**MoP (WC type): density controlled by biaxial strain in the (11-20) plane**

The target is a density of 7.336 g/cm³ for MoP (WC type), to within 0.020 g/cm³. The setting varied is biaxial strain in the (11-20) plane, and each run uses PBEsol+SOC in the unnamed code. Calculations are available only at the following settings: -2, -1, 0, +1 and +2 %.

A first calculation at 0 % returns 7.457 g/cm³. So far the result is too high, and stretching a crystal usually lowers its density. The search therefore moves to +2 %, which gives 7.277 g/cm³. On a straight line through the previous two results the target falls at about +1.3 %. Running at +1 %, the nearest setting, gives 7.368 g/cm³. Between +1 % and +2 %, which are neighbours among the available settings, the result passes through 7.336 g/cm³, yet neither run lands within the tolerance. The search ends with +1 % as the closest, at 7.368 g/cm³. Interpolating linearly gives about +1.4 %.